For Zr2Hf3N5 (R-3m), find the biaxial strain in the (0001) plane that gives a mean nearest-neighbour distance of 2.2596 Å, to within 0.0006 Å. You compute each setting with PBE in VASP. For this task, you pick your runs from -1.5, -1, -0.5 and 0 % and from nothing else.

A first calculation at -0.5 % gives 2.2555 Å.

So far the result is too low. We know that stretching a crystal usually moves its atoms apart. This tells us which side to search, and the next run uses 0 %, which gives 2.2599 Å. That meets the target within the tolerance. The search ends here, after two runs.